At which strain along [1-100] under uniaxial stress does the volume per atom of IrRu5 (P-6m2) come to 13.58 Å³, within 0.01 Å³? To answer this, PBEsol calculations are run in GPAW 26.7.0 at several settings. Runs are available only at the following settings: 0, +0.8, +1.6 and +2.4 %.

The starting point is 0 %, and the result there is 13.42 Å³. The next setting follows from the fact that stretching a crystal usually gives it more volume. Since the value so far is too low, the run is made at +0.8 %, and the result is 13.48 Å³. From the last two runs, a linear estimate puts the target at about +2.13 %. The run is made at +2.4 %, the nearest available setting, and gives 13.60 Å³. With the target between the values found at +0.8 % and +2.4 %, the search continues at +1.6 %, in between. The result is 13.54 Å³. No available setting meets the tolerance. The neighbouring settings +1.6 % and +2.4 % give results on either side of 13.58 Å³, and of the two, +2.4 % comes closest with 13.60 Å³. Interpolating linearly between them places the target near +2.13 %.